Which of these 9 crystals of space group C2 that contain lead has a volume per atom of 24.79 Å³, within 0.50 Å³? I calculated the volume per atom with PBEsol in Quantum ESPRESSO 7.5, one candidate at a time. I had the mean atomic mass for every candidate beforehand. Here it is:

```
candidate   mean atomic mass (u)
K2Hg3Pb2S8                 90.06
K2GePbO4                   52.75
Rb2GePbO4                  64.35
Ge4PbO9                    45.84
Si3Pb3N8                   58.42
Cs2GePbO4                  76.21
Pb2CO6                     58.04
MgGePb2N4                  70.92
Si3Ge5Pb2                  86.18
```

Among crystals of space group C2 that contain lead, a higher mean atomic mass has mostly gone with a larger volume per atom in earlier results, so I let that guide which candidate to try.

For Ge4PbO9, the first one I calculated, the volume per atom is 12.76 Å³. Below the target, so I went to a higher mean atomic mass. Cs2GePbO4 (76.21 u) gives 23.97 Å³. That is too low, so next is a crystal with a higher mean atomic mass: Si3Ge5Pb2, with 86.18 u. It gives 24.68 Å³. This crystal is the match, and the search is finished after three runs.